# Finding a crystal with a wanted ionisation energy among films that contain oxygen

The question here is which of 16 films that contain oxygen has an ionisation energy of 8.56 eV, within 0.20 eV. We calculate the ionisation energy one candidate at a time, with HSE06@PBE in GPAW. Before these calculations, the crystal structures had been relaxed with PBE. From earlier calculations, the band gap of every candidate is already known:

| candidate | crystal structure | film | band gap (eV) |
|---|---|---|---|
| Sr2MgB2O6(100) | C2/m | 12.0 Å | 4.82 |
| MgSiO3(100) | C2/m | 5.2 Å | 4.57 |
| MgTa2O6(001) | P4_2/mnm | 18.5 Å | 4.71 |
| Y2Te2O(11-20) | P-6m2 | 6.0 Å | 1.65 |
| ZrHfO4(010) | Cmmm | 13.8 Å | 5.45 |
| Al2O3(11-20) | R-3c | 4.8 Å | 4.66 |
| HfSiO4(010) | Cmmm | 13.1 Å | 3.49 |
| Sr4As2O(100) | I4/mmm | 9.7 Å | 1.05 |
| LaClO(100) | P4/nmm | 4.1 Å | 6.92 |
| InGaZnO4(11-20) | R3m | 6.7 Å | 3.06 |
| SiGeN2O(100) | P2_1 | 4.8 Å | 3.96 |
| Ba2HfO4(001) | I4/mmm | 20.3 Å | 4.00 |
| TaNO(010) | P2_1/c | 7.6 Å | 1.80 |
| GeSnO4(110) | I4_1md | 4.7 Å | 3.52 |
| AlPO4(001) | P2_1 | 4.5 Å | 7.36 |
| SiGeO4(100) | P2_1 | 4.4 Å | 6.13 |

For films that contain oxygen, earlier calculations suggest that band gap and ionisation energy tend to rise together. The choice of the next candidate follows this trend. First up is SiGeN2O(100). The calculation gives an ionisation energy of 7.83 eV. We need to go up, so we try MgSiO3(100), whose band gap of 4.57 eV is larger. The calculation gives 7.75 eV. The result for MgSiO3(100) moved away from the target, against the rule of thumb, so band gap is clearly not the only thing that matters. We need to go up, so we try ZrHfO4(010), whose band gap of 5.45 eV is larger. The calculation gives 8.60 eV. This is the crystal we were looking for, and the search ends here.